### Setting the biaxial strain in the (0001) plane so that Si3N4 (P6_3/m) has the required maximum zone-centre phonon frequency without LO shift

We seek the biaxial strain in the (0001) plane at which Si3N4 (P6_3/m) has a maximum zone-centre phonon frequency without LO shift of 942.24 cm⁻¹ (tolerance 6.00 cm⁻¹). The maximum zone-centre phonon frequency without LO shift is calculated with MACE-MPA-0+D3(BJ), using MACE. The available settings are -2.4, -1.2, 0, +1.2 and +2.4 %. Runs cannot be performed anywhere else.

Starting at 0 %, the calculation gives 1005.07 cm⁻¹. The result is too high. To find the direction a second run is needed: at +2.4 % it gives 944.20 cm⁻¹. That is close enough to the target, so we stop here.